# Biaxial strain in the (001) plane as a control on the density of Pd (fcc)

Using PET-MAD-S 1.6 in UPET 0.3.1, we look for the biaxial strain in the (001) plane that brings the density of Pd (fcc) to 11.796 g/cm³, allowing a tolerance of 0.007 g/cm³. No settings other than 0, +0.75, +1.5 and +2.25 % were considered in the runs.

The first run, at +2.25 %, gives 11.774 g/cm³. The current value is too low, and the physics offers a clear guide here: stretching a crystal usually lowers its density. Following this, the search turns to +0.75 %, where the value is 11.842 g/cm³.

A linear estimate from the last two results places the target near +1.76 %. We therefore run at +1.5 %, the closest available setting, and obtain 11.810 g/cm³. The settings +1.5 % and +2.25 % are neighbours in the available range, and the target of 11.796 g/cm³ lies between their results, yet neither result falls within the tolerance. The closest is +1.5 %, with 11.810 g/cm³. A straight line between the two results would reach the target at about +1.79 %.

For reference, all of these runs are collected in the following table in the order they were made.

| strain (%) | density (g/cm³) |
|---|---|
| 2.25 | 11.774 |
| 0.75 | 11.842 |
| 1.5 | 11.810 |